### Looking through crystals that contain hafnium for the degree of spin polarisation near the Fermi level we are after

Take 10 crystals that contain hafnium. We look for a degree of spin polarisation near the Fermi level of 55.3 %, with a tolerance of 4.0 %. We calculate one crystal after another with rSCAN in VASP. The geometries were fixed in advance. They had been relaxed with PBEsol.

The mean atomic mass is available for all candidates. Here are the values:

| candidate | structure | mean atomic mass (u) |
|---|---|---|
| HfFeNO | R3m | 66.09 |
| Zr2HfVN4 | Pmm2 | 58.49 |
| HfCrNO | R3m | 65.12 |
| HfRuN2 | P4/mmm | 76.89 |
| Hf3Co3SiGe2 | P-62m | 98.40 |
| Hf2Cr3N5 | I4/mmm | 58.30 |
| HfCrCN | R3m | 64.13 |
| HfTiCrN3 | Imm2 | 53.40 |
| HfCo2Sn | Heusler | 103.77 |
| HfTi2CrN4 | Pmmm | 47.78 |

Here is a rule of thumb for crystals that contain hafnium. When the mean atomic mass is higher, the degree of spin polarisation near the Fermi level is mostly higher, too. Earlier results support this, and we use it to choose. Take HfCrNO first. It gives 98.1 %. The result is too high, so the next mean atomic mass should be lower. HfTi2CrN4 has 47.78 u. It gives 1.9 %. A linear estimate from the last two points says the mean atomic mass should be about 57.41 u. The closest remaining candidate is Hf2Cr3N5, with 58.30 u. Its result is 1.4 %. That is a step back. Hf2Cr3N5 moved away from the target, against the trend. So the mean atomic mass alone does not decide it. We fell short. So we pick HfCrCN, which has a higher mean atomic mass of 64.13 u. The result is 57.7 %. That is close enough to the target. This crystal is the one, and it took four runs to find.